# Volume per atom of VInCd2O6 (C2/m) as a function of strain along [001] under uniaxial stress

Using VASP 6.6.1 with PBEsol, we search for the strain along [001] under uniaxial stress that brings the volume per atom of VInCd2O6 (C2/m) to 11.581 Å³ within 0.006 Å³. Calculations are available only at -2, -1, 0, +1 and +2 %.

A first calculation at 0 % yields 11.633 Å³. The result so far is too high. Given that stretching a crystal usually gives it more volume, -1 % is run next and yields 11.606 Å³. The linear estimate is about -1.9 %. Its nearest available setting, -2 %, returns 11.579 Å³. This is within tolerance of the target, and no further runs are needed.